The aim was a Fermi velocity of 4.89 ×10⁵ m/s for NbRh3 (Cu3Au type), to within 0.03 ×10⁵ m/s, by adjusting the biaxial strain in the (110) plane. The calculations used PBEsol in the unnamed code. No settings other than -3, -1.5, 0, +1.5 and +3 % can be used for the runs.

At 0 %, the calculation gives 5.32 ×10⁵ m/s.

Too high, but with only one run the direction is unknown. A run at -1.5 % gave 5.44 ×10⁵ m/s.

The last step went the wrong way, so the next run was at +1.5 %, on the other side. It gave 5.15 ×10⁵ m/s.

Linearly, the target would be reached at about +4.2 %. The nearest setting available is +3 %, and it yields 4.91 ×10⁵ m/s.

That is close enough to the target of 4.89 ×10⁵ m/s, and the search concludes after four runs.